## Tuning the minimum direct gap of MgS2 (R-3m) through the thickness of a film with (11-20) faces

At which thickness of a film with (11-20) faces does the minimum direct gap of MgS2 (R-3m) come to 2.99 eV, within 0.04 eV? Calculations with HSE06@PBE in GPAW 26.7.0 answer this. The geometries come from an earlier relaxation with r2SCAN. Results are available for 3.9, 5.9, 7.9 and 9.8 Å, and nowhere in between.

At 9.8 Å, the starting run gives 2.28 eV. Starting from an end of the range produced a value that was too low, so all remaining candidates lie on one side. Next in line is 5.9 Å, with a result of 2.39 eV.

That step moved in the right direction without reaching the target. A run at 3.9 Å, further on, gives 2.99 eV. With the target of 2.99 eV met within the tolerance, the search ends.